### Share of In replaced by Al as a means to set the mean nearest-neighbour distance of GaInSb2 (P3m1)

At which share of In replaced by Al does the mean nearest-neighbour distance of GaInSb2 (P3m1) come to 2.696 Å, within 0.002 Å? This is answered with PBEsol in the unnamed code. The calculations cover only the settings 0, 33.3, 66.7 and 100 %.

The first setting is 66.7 %. It gives 2.665 Å. This is below the target. A second run, at 100 %, is needed to find the direction. It gives 2.652 Å. The last step went the wrong way. The next run is at 0 %, on the other side. It gives 2.697 Å. The target is met at 0 %, with 2.697 Å. In total, three runs were made.